This section records a search for the thickness of a film with (010) faces that brings the ionisation energy of KCSN (Pbcm) to 5.938 eV, with a tolerance of 0.008 eV. All runs use PBEsol in the unnamed code. Calculations are available only at the following settings: 6.6, 9.9, 13.1 and 16.4 Å.

The search begins at 13.1 Å, which gives 5.958 eV.

That exceeds the target, but one point alone does not indicate which way to go. A second run at 6.6 Å gives 6.166 eV.

The change was in the wrong direction. Going to the other side, to 16.4 Å, gives 5.937 eV.

With 5.937 eV at 16.4 Å, the target is reached.